I look among 10 crystals of two elements for one with a lattice thermal conductivity at 300 K of 5.50 W/(m K), within 0.40 W/(m K). Each candidate is calculated separately with PBEsol in Quantum ESPRESSO.

Here is the Debye temperature of each candidate, as known from previous calculations.

```json
[
  {"candidate": "ZnO (rock salt)", "elastic Debye temperature (K)": 495.2},
  {"candidate": "BaCl2 (fluorite)", "elastic Debye temperature (K)": 200.3},
  {"candidate": "La2Se3 (P-3m1)", "elastic Debye temperature (K)": 180.8},
  {"candidate": "Li2Se (antifluorite)", "elastic Debye temperature (K)": 384.3},
  {"candidate": "Na2Se (antifluorite)", "elastic Debye temperature (K)": 266.8},
  {"candidate": "Rb2Se (antifluorite)", "elastic Debye temperature (K)": 139.7},
  {"candidate": "K2O (antifluorite)", "elastic Debye temperature (K)": 292.1},
  {"candidate": "PtS (P4_2/mmc)", "elastic Debye temperature (K)": 231.8},
  {"candidate": "Na2S (antifluorite)", "elastic Debye temperature (K)": 362.9},
  {"candidate": "K2Se (antifluorite)", "elastic Debye temperature (K)": 192.5}
]
```

For crystals of two elements, a higher Debye temperature has mostly gone with a higher lattice thermal conductivity at 300 K in earlier results, and this guides my choice.

I start with Li2Se. The calculation gives 10.96 W/(m K). The result is above the target. I therefore choose Na2S, with a lower Debye temperature of 362.9 K, and get 5.72 W/(m K). With this result I have found the crystal I was looking for.